Tuning the band gap of Cd2SeS (P3m1) by biaxial strain in the (0001) plane

This experiment determines, with PBE in VASP, the biaxial strain in the (0001) plane at which Cd2SeS (P3m1) has a band gap within 0.008 eV of 0.626 eV. Only the settings -3.6, -2.4, -1.2 and 0 % are available for the calculations.

Run 1, at -1.2 %, gives 0.648 eV.

This is too high. As the direction is not yet known, a second run is made at -3.6 %, giving 0.548 eV.

With the target lying between the results at -3.6 % and -1.2 %, a run at -2.4 % follows, returning 0.607 eV.

The search ends without a match. Settings -2.4 % and -1.2 % are adjacent, and their results bracket the target of 0.626 eV, yet both fall outside the tolerance. The closest is -2.4 %, giving 0.607 eV. Linear interpolation between them places the target at about -1.8 %.